**Searching among crystals of space group Pnma that contain selenium for a given band gap**

The task is to find which of 14 crystals of space group Pnma that contain selenium has a band gap of 0.874 eV, within 0.040 eV. The band gap is calculated for one candidate at a time, with PBE+D3(BJ) in VASP 6.6.1. Each candidate has already had its mean nearest-neighbour distance calculated, and these earlier results are summarised below.

```
candidate  mean nearest-neighbour distance (Å)
Sb2Se2S                                 2.6345
CuSbSe2                                 2.4507
In2Se3                                  2.6113
SbAsSe3                                 2.5739
SbSeI                                   2.8188
MoTeSe                                  2.6230
GaSbSe3                                 2.4701
SbSeBr                                  2.7626
BiSeBr                                  2.8628
InSeBr                                  2.6977
BiSbSe3                                 2.7417
BiSeI                                   2.9177
ScSbSe3                                 2.6867
Bi2Se3                                  2.8126
```

Earlier results for crystals of space group Pnma that contain selenium show that those with a larger mean nearest-neighbour distance mostly have a larger band gap, and we use this to guide the choice of the next candidate.

Beginning with BiSeBr, we find a band gap of 1.500 eV.

The result is too high, so we pick Sb2Se2S, which has a smaller mean nearest-neighbour distance of 2.6345 Å. Its calculation gives 0.888 eV.

This is the crystal we were looking for, so the search ends here after two runs.